**A search of crystals that contain germanium for a given shear modulus**

Which of 11 crystals that contain germanium reaches a shear modulus of 64 GPa, within 3 GPa? Candidates are calculated one after another with HSE06 in VASP.

Earlier calculations provide the following volumes per atom for the candidates.

```
candidate              volume per atom (Å³)
Hf2SiGeO8 (I-4m2)                     11.07
Cd2SiGeP4 (I-4)                       21.82
SiGe (P6_3mc)                         21.30
ZrSiGeSnO8 (I-4m2)                    11.18
MgGeSbAs (I2_12_12_1)                 27.77
TaIrGe (half-Heusler)                 17.73
Zr2SiGeO8 (I-4m2)                     11.30
NbCoGe (half-Heusler)                 14.92
Nb4Co4Si3Ge (P-43m)                   14.47
Nb2Co2SiGe (P-4m2)                    14.62
MgGeAsP (I2_12_12_1)                  23.22
```

In earlier results for crystals that contain germanium, the volume per atom and the shear modulus mostly move in opposite directions. A candidate with a larger volume per atom is therefore expected to have a lower shear modulus. The search starts with Cd2SiGeP4: shear modulus is 42 GPa. The value is too low. TaIrGe, whose volume per atom is smaller at 17.73 Å³, gives 93 GPa. From a straight line through the last two points, the target lies at a volume per atom of roughly 20.06 Å³. SiGe, with 21.30 Å³, comes closest and gives 64 GPa. With this result inside the tolerance, this crystal is the answer. The search ends.